# Screening crystals that contain hafnium for a target formation energy

Which of 11 crystals that contain hafnium has a formation energy of -3.439 eV/atom, within 0.100 eV/atom? We calculate the formation energy one candidate at a time with PBE in VASP 6.6.1.

From earlier calculations, the candidates have the following mean nearest-neighbour distances:

```
candidate   structure  mean nearest-neighbour distance (Å)
Zr2HfW3N6          P3                                 2.10
HfMo2N3            Cm                                 2.19
Sr2HfRuO6        I4/m                                 2.14
ZrHf3O8           P-1                                 2.06
HfTaSi2Ge2         C2                                 2.64
HfZnCu2O4       P-3m1                                 1.90
HfTi3Si8         C222                                 2.56
HfTi3O8          Cmmm                                 1.98
HfTi2NiSi4         Pm                                 2.46
Zr3HfO8            P1                                 2.09
CaHfTa2O8          P2                                 1.98
```

The choice is guided by earlier results for crystals that contain hafnium: those with a larger mean nearest-neighbour distance mostly have a higher formation energy. First, HfTaSi2Ge2 is calculated: -0.377 eV/atom. The value is too high. ZrHf3O8, with a smaller mean nearest-neighbour distance (2.06 Å), gives -3.491 eV/atom. This crystal is the one sought, and the search ends.